Tuning the uniaxial stress of V3W4N7 (P3m1) by strain along [0001] under uniaxial stress

For V3W4N7 (P3m1), the uniaxial stress should reach 10.07 GPa, give or take 1.00 GPa. The setting varied is the strain along [0001] under uniaxial stress, and each run uses PET-OMat-S in UPET. Runs are available only at the following settings: -1.6, -0.8, +0.8 and +1.6 %.

The first calculation is done at +0.8 % and comes out at 5.10 GPa. So far the result is too low. It is known that more stretching needs more tensile stress, which points the search toward +1.6 %. That run gives 9.93 GPa. That falls within the tolerance, which completes the search in two runs.